Goal: find the biaxial strain in the (0001) plane at which TiSn2Se3S3 (P3m1) has a mean nearest-neighbour distance of 2.5647 Å, give or take 0.0010 Å. Method: PBE+D3(BJ) in VASP 6.6.1. For this check, the available settings are -2.25, -1.5, -0.75 and 0 %, so the answer has to come from one of those.

The first calculation, at −0.75 %, gives 2.5715 Å.

Stretching a crystal usually moves its atoms apart. Given that the value is too high, −2.25 % is the sensible next setting, and it gives 2.5584 Å.

A linear estimate gives about −1.53 %. The closest available setting is −1.5 %, with 2.5646 Å.

This one is inside the tolerance, and the search ends with three runs.